The task here is to pick out, from 10 crystals that contain carbon, one with a Young's modulus of 177.0 GPa to within 10.0 GPa. The Young's modulus is calculated one crystal after another, using PET-OMat-S in UPET. Here is the formation energy for each candidate, taken from earlier calculations.

| candidate | structure | formation energy (eV/atom) |
|---|---|---|
| FeCuBC | Amm2 | 0.36 |
| Si5Ge4Pb3C4 | Pm | 0.47 |
| Nb2Cr2SiC3 | P3m1 | -0.20 |
| Fe3GeC2 | P6_3/mmc | 0.18 |
| HfNb4C5 | R-3m | -0.63 |
| Ti3CrCN3 | Cm | -1.25 |
| SnC4 | R3m | 1.31 |
| Ta3NbW2C6 | P-62m | -0.22 |
| Ta2MoCN2 | Amm2 | -0.74 |
| Ni7CuC2 | P4/mmm | 0.22 |

Among crystals that contain carbon, a higher formation energy has mostly gone with a lower Young's modulus in earlier results, so the search uses that as a guide.

The first run is for Ta3NbW2C6: 427.0 GPa. The result is above the target, so the next candidate should have a higher formation energy. SnC4 has 1.31 eV/atom and comes out at 172.5 GPa. This result fits, so this crystal is the answer and the search ends.